The question is which pressure brings the band gap of KSbF6 (P4_2/mcm) to 7.60 eV, within 0.02 eV. Calculations with HSE06@PBE in GPAW answer it. These calculations start from structures relaxed with PBEsol. The set of possible settings is limited to 0, 2.5, 5 and 10 GPa.

At 10 GPa, the first result is 7.83 eV. The first setting lay at the edge of the range. The resulting value was too high. The search could only continue in one direction. It continued with 2.5 GPa. The value there is 7.60 eV. This matches the target within the tolerance. The search ends here.